Screening crystals of three elements by Debye temperature

This search looked for a Debye temperature of 294.38 K, within 10.00 K, among 12 crystals of three elements. The Debye temperature was computed candidate by candidate with LDA in Quantum ESPRESSO 7.5. For reference, the candidates' mean nearest-neighbour distances from earlier calculations were as follows.

\begin{tabular}{lrr}
\hline
candidate & structure & mean nearest-neighbour distance (Å) \\
\hline
Sc3GaPb & Pm-3m & 2.671 \\
Ti2CN & P4/mmm & 2.107 \\
Nb6IrSn & Pm-3 & 2.590 \\
TiNiGe & half-Heusler & 2.398 \\
Zn2TeSe & P3m1 & 2.460 \\
TiPdGe & half-Heusler & 2.526 \\
GaBiO3 & R3c & 1.997 \\
SrMgGe & half-Heusler & 2.978 \\
Zn4TeSe3 & P-43m & 2.445 \\
Al3AsP2 & P3m1 & 2.365 \\
HfAlCu2 & Heusler & 2.627 \\
PbGeO3 & cubic perovskite & 2.060 \\
\hline
\end{tabular}

Earlier data on crystals of three elements linked a larger mean nearest-neighbour distance with a lower Debye temperature in most cases. This relation, limited to crystals of three elements, directed the search. For Ti2CN, the first candidate, the result was 1002.68 K. The result lay above the target. The next candidate, SrMgGe, had a larger mean nearest-neighbour distance (2.978 Å) and gave 265.91 K. The result lay below the target. The next candidate, HfAlCu2, had a smaller mean nearest-neighbour distance (2.627 Å) and gave 336.23 K. Since the value exceeded the target, Sc3GaPb was chosen for its larger mean nearest-neighbour distance of 2.671 Å. Its result was 300.82 K. This crystal met the target, so the search stopped here.